Among 11 crystals that contain mercury, we look for one whose maximum atomic spin moment equals 2.76 μB to within 0.20 μB. The maximum atomic spin moment is calculated with PBE+U in VASP, one candidate after another. Earlier calculations provide the volume per atom for each of the candidates, and we collect these values in the table that follows.

| candidate | structure | volume per atom (Å³) |
|---|---|---|
| InFeHg4O7 | P6_3/mmc | 15.8 |
| InNiHgO4 | Imma | 13.3 |
| Gd6Hg4PdRh12 | Im-3m | 19.7 |
| Rb2MnHgF6 | I4/mmm | 17.8 |
| VTl4HgO5 | Cmcm | 19.5 |
| Gd3Hg6Ge5 | Pmmn | 23.5 |
| LaGdHg4Rh2 | Cmcm | 23.2 |
| Mn11HgO16 | C2 | 12.1 |
| Cs4Fe3HgF12 | R-3m | 20.2 |
| CoHgO2 | Pna2_1 | 15.0 |
| Gd2Al6CuHg | P4mm | 19.8 |

For crystals that contain mercury, earlier results suggest that the volume per atom and the maximum atomic spin moment tend to rise together: a larger volume per atom mostly comes with a larger maximum atomic spin moment. This helps us choose among the candidates.

Our first choice is Gd3Hg6Ge5, for which we obtain 6.94 μB.

This is too high, so a crystal with a smaller volume per atom is chosen next: InFeHg4O7, with a volume per atom of 15.8 Å³. It gives 4.29 μB.

As the last result is too high, we pick InNiHgO4, whose volume per atom of 13.3 Å³ is smaller, and find 1.50 μB.

The straight line through the two most recent results reaches the target at a volume per atom of about 14.4 Å³. Choosing the nearest remaining crystal, CoHgO2 with 15.0 Å³, we find 2.64 μB.

That falls within the tolerance, so the search ends here with this crystal after four runs.